# Selecting from crystals that contain indium by formation energy

This search covers 11 crystals that contain indium and targets a formation energy of −1.6845 eV/atom within 0.0600 eV/atom. The formation energy is calculated for each candidate in turn, with SevenNet-l3i5 in SevenNet. We start from the volume per atom of the candidates, as found in earlier calculations.

| candidate | structure | volume per atom (Å³) |
|---|---|---|
| Al2GaIn5P8 | Fmm2 | 24.3 |
| In3AsP2 | I-4m2 | 27.5 |
| AlGaIn2As4 | R3m | 26.7 |
| Sc2Zn2AlInO8 | Cm | 12.3 |
| In5AsP4 | Imm2 | 27.0 |
| Lu3GaInN5 | R3m | 12.6 |
| AlGa2In2P5 | Cm | 22.9 |
| GaInO3 | P6_3/mmc | 12.0 |
| NbInPb2O6 | P4/mmm | 14.4 |
| TiIn3N4 | Pm-3m | 12.1 |
| AlGa2InS6 | Cm | 22.4 |

Since earlier results for crystals that contain indium mostly pair a larger volume per atom with a higher formation energy, we choose candidates accordingly.

The first result, for Al2GaIn5P8, is −0.3556 eV/atom.

The value is above the target. The next candidate should have a smaller volume per atom. Lu3GaInN5 has 12.6 Å³, and it gives −1.1029 eV/atom.

The result is above the target. Next is GaInO3, with a smaller volume per atom of 12.0 Å³, giving −1.7202 eV/atom.

This crystal fits the search, and no further candidates need to be checked.